Which of 10 crystals of four elements gives a band gap of 4.0 eV? We accept results within 0.2 eV. Calculations use LAK in VASP, one candidate at a time. The crystal structures were relaxed beforehand with PBE. We list the mean atomic mass of each candidate, which is already known.

```
candidate    structure  mean atomic mass (u)
Mg2TiGeO6           R3                  26.5
Li3PSeS3            Cm                  28.4
ScGeSbTe4        I-4m2                 107.1
MgMn6Al3As3      P-6m2                  50.7
Sr2TaBiO6       P4/mmm                  66.1
Mg4SiSnO8        F-43m                  26.6
Al2GaSbN2         P2_1                  45.6
Mg9Zn2CdO12       C2/m                  27.2
HfW2CN2         I4/mmm                  97.7
YSc2InN4         I-4m2                  43.7
```

We pick candidates using earlier results for crystals of four elements. In that group, a higher mean atomic mass mostly means a smaller band gap. The first candidate is Al2GaSbN2. Its band gap comes out as 1.0 eV. Too low. We move to a lower mean atomic mass and try Mg2TiGeO6 (26.5 u). The result is 3.8 eV. This crystal matches the target within the tolerance. The search is done.